The task is to find the pressure at which Ga3InO6 (Cm) has a density of 6.208 g/cm³, within 0.020 g/cm³. The runs use WC in SIESTA 5.4.2. Results can be obtained for 0, 2.5, 5 and 7.5 GPa, and for no other settings.

Starting at 0 GPa, the result is 6.018 g/cm³. Known from physics: pressure raises the density. With the current value too low, the search moves to 2.5 GPa and obtains 6.120 g/cm³. The straight line through the last two points meets the target near 4.7 GPa. Next, then, is 5 GPa, with 6.215 g/cm³. The search therefore ends here, after three runs, with a result close enough to 6.208 g/cm³.

Each run mentioned above appears in the following table, in the order it was made.

| pressure (GPa) | density (g/cm³) |
|---|---|
| 0 | 6.018 |
| 2.5 | 6.120 |
| 5 | 6.215 |